Objective: identify which of 15 crystals that contain magnesium has a formation energy of -1.208 eV/atom, within 0.070 eV/atom. The formation energy is calculated with PBEsol in VASP, one candidate at a time.

Mean nearest-neighbour distance for each candidate, from earlier calculations:

| candidate | mean nearest-neighbour distance (Å) |
|---|---|
| MgIn2GeO6 (P-6m2) | 1.96 |
| MgCdSeS (P3m1) | 2.52 |
| MgCdTe2 (Cm) | 2.79 |
| Mg2Zn2TeS3 (P3m1) | 2.42 |
| Mg4CdS5 (P3m1) | 2.46 |
| Mg2InPO2 (I4/mmm) | 2.19 |
| K2MgH4 (I4/mmm) | 2.22 |
| Ca2Mg4Bi3P (P3m1) | 2.86 |
| MgAl4HgO8 (F-43m) | 1.95 |
| Mg3ZnS4 (Pm-3m) | 2.57 |
| MgHF (P4/nmm) | 2.10 |
| Mg3Zn5SeS7 (P3m1) | 2.36 |
| Mg2Sc (P6_3/mmc) | 3.20 |
| Mg4AgAs3 (P-6m2) | 2.71 |
| Mg3Al (P6_3/mmc) | 3.04 |

For crystals that contain magnesium, earlier results show that those with a larger mean nearest-neighbour distance mostly have a higher formation energy. The next candidate is chosen on this basis.

Starting with Ca2Mg4Bi3P, the calculated formation energy is -0.629 eV/atom. Since the value exceeds the target, Mg3ZnS4 is chosen next for its smaller mean nearest-neighbour distance of 2.57 Å. Result: -1.246 eV/atom. This crystal meets the target of -1.208 eV/atom within tolerance. The search ends after two runs.